# Identifying a crystal with a specified mean nearest-neighbour distance among crystals of space group Pm-3m

Which of 12 crystals of space group Pm-3m has a mean nearest-neighbour distance of 2.310 Å, within 0.030 Å? Candidates are calculated one at a time with MS2 in GPAW.

The mean atomic mass of each candidate is already known and is listed below.

\begin{tabular}{lr}
\hline
candidate & mean atomic mass (u) \\
\hline
YB6 & 22.0 \\
Ca3GeO & 41.8 \\
CaC6 & 16.0 \\
Ca3SnO & 51.0 \\
SrP6 & 39.1 \\
Ca3PbO & 68.7 \\
Ge & 72.6 \\
CaP6 & 32.3 \\
Ca3SiO & 32.9 \\
LaB6 & 29.1 \\
Sn & 118.7 \\
NaLi3H4 & 6.0 \\
\hline
\end{tabular}

For crystals of space group Pm-3m, earlier results indicate that the mean nearest-neighbour distance is mostly larger when the mean atomic mass is higher. This rule guided the next choice.

Sn is calculated first. Its mean nearest-neighbour distance is 3.024 Å.

Because the result is too high, Ca3PbO is calculated next, as its mean atomic mass of 68.7 u is lower. It gives 2.625 Å.

A straight line through the last two results puts the target at a mean atomic mass of about 29.2 u. Of the crystals left, LaB6 comes nearest, at 29.1 u, and gives 1.852 Å.

A straight line through the last two results puts the target at a mean atomic mass of about 52.6 u. Of the candidates left, Ca3SnO comes nearest, with 51.0 u, and it gives 2.615 Å.

From the last two results, a linear estimate gives roughly 42.2 u for the mean atomic mass. The candidate left that comes nearest is Ca3GeO (41.8 u). It gives 2.556 Å.

The value is above the target, and CaP6, with a lower mean atomic mass of 32.3 u, is tried next. It gives 2.325 Å.

The search ends here, as this crystal fits the target. In total, six runs were made.